This entry determines, by calculations with PBEsol in CP2K 2026.2, the pressure that brings the change in volume per atom of GeSb2Se4 (I-4m2) to -9.67 % within 0.40 %. Runs can be performed only at 2, 4, 6 and 8 GPa.

The search begins at 6 GPa, which gives -8.61 %. Since the result is too high and its trend with the setting is not yet known, a further run follows at 2 GPa, with -3.34 %. The previous step led away from the target. Reversing direction, a run at 8 GPa yields -10.77 %. The search ends without a setting within the tolerance. Neighbouring settings 6 GPa and 8 GPa give results on either side of -9.67 %. Of these, 6 GPa is closer, with -8.61 %. Interpolating linearly places the target at about 7.0 GPa.